Si3SnO8 (C2): volume per atom as a function of biaxial strain in the (001) plane

Which biaxial strain in the (001) plane gives Si3SnO8 (C2) a volume per atom of 15.284 Å³? The tolerance is 0.090 Å³. Runs with rigid-ion Morse in LAMMPS settle this. Only the settings 0, +1.5, +3 and +4.5 % are available for runs.

The search starts at 0 %. The value there is 14.773 Å³. The value so far is too low. It is known that stretching a crystal usually gives it more volume. The next setting is chosen on the side this points to. That setting is +3 %. It gives 15.896 Å³.

The last two runs define a straight line. It meets the target at about +1.4 %. At +1.5 %, the nearest setting, the value is 15.289 Å³. This value counts as a match for the target of 15.284 Å³. The search ends here.